Question: which of 12 crystals that contain magnesium has a minimum direct gap of 2.8 eV, within 0.1 eV? The minimum direct gap is calculated for one candidate at a time with PBEsol in Quantum ESPRESSO 7.5.

For each candidate, the formation energy is already known from earlier calculations:

```
candidate    structure  formation energy (eV/atom)
MgZn3O4             Cm                     −1.7760
Mg4CdO5         I4/mmm                     −2.3638
MgZn3CdTe5         R3m                     −0.4512
Mg3Zn2CdTe6       P3m1                     −0.5804
CaMg2BiP          P3m1                     −0.7122
MgZn4O5          I-4m2                     −1.7039
CaMgZnO3          P3m1                     −2.2576
MgZnCdO3          Imm2                     −1.6932
La2MgTiO6          R-3                     −3.3529
Mg4ZrHfO8         C2/m                     −3.0645
Mg4CdO5             Cm                     −2.3094
Mg2SeSO8          Amm2                     −1.7735
```

Earlier results for crystals that contain magnesium show that those with a higher formation energy mostly have a smaller minimum direct gap. This guides the choice of candidates. The first candidate is MgZn3O4, and its minimum direct gap comes out as 1.3 eV. Since the result falls short, Mg4ZrHfO8 is chosen for its lower formation energy of −3.0645 eV/atom. Result: 4.1 eV. Linear estimate from the last two results: a formation energy of about −2.4663 eV/atom. The closest candidate left is Mg4CdO5 (I4/mmm), at −2.3638 eV/atom, which yields 2.8 eV. That matches the target of 2.8 eV, and the search ends after three runs.